Target c-axis Drude plasma energy for AuSn (NiAs type) and the pressure that gets there

For AuSn (NiAs type), at which pressure does the c-axis Drude plasma energy come to 6.99 eV within 0.01 eV? This is settled by PBEsol calculations in GPAW. Only 0, 2, 4 and 6 GPa are on offer as run settings.

First run at 0 GPa: 6.94 eV. As the opening run used the end-most setting and the result was too low, the search can only go one way from here. 2 GPa gave 6.99 eV. Inside the tolerance, so no further runs are needed. Two runs in all.